### On the share of Li replaced by K required for a given density in Li2O (antifluorite)

This page records a search for the share of Li replaced by K that brings the density of Li2O (antifluorite) to 2.36 g/cm³ (tolerance 0.02 g/cm³), using r2SCAN as implemented in the unnamed code. Calculations are available only at 0, 12.5, 62.5, 87.5 and 100 %.

At 62.5 %, the initial calculation yields 2.21 g/cm³. The value is too low. To establish which way to move, a further run is made at 12.5 %, with the result 2.12 g/cm³. As the previous step moved away from the target, the search turns to 100 %, on the opposite side. The result is 2.43 g/cm³. Fitting a straight line to the two most recent points suggests about 80 %. The closest setting that can be used is 87.5 %, where the result is 2.37 g/cm³. This result is close enough to the target, within the stated tolerance, and the search ends at this point.